We search among 10 crystals of space group Fm-3m for one with a maximum zone-centre phonon frequency without LO shift of 288.25 cm⁻¹ within 30.00 cm⁻¹, computing one candidate after the other with PBEsol in VASP.

We start from the volume per atom of the candidates, which earlier calculations provide and the following table shows.

```
candidate,volume per atom (Å³)
LuTaGe2O6,13.444
Cs2NaAlCl6,26.559
Cs2AgPCl6,26.147
BaSrTi2O6,12.255
Cs2AgBiCl6,30.404
Li2TaNbO6,12.120
Ba2NbFeO6,13.105
Mg2NbAlO6,10.796
Mg2HfTiO6,12.030
CaWPb2O6,14.155
```

We let earlier results guide the choice: for crystals of space group Fm-3m, the maximum zone-centre phonon frequency without LO shift is mostly lower where the volume per atom is larger.

1. BaSrTi2O6 comes first. Its maximum zone-centre phonon frequency without LO shift is 780.56 cm⁻¹.
2. The value lies above the target, so the next candidate has a larger volume per atom: Cs2AgPCl6 at 26.147 Å³, giving 259.02 cm⁻¹.

That matches the target 288.25 cm⁻¹ within the tolerance, and the search stops at this crystal after two runs.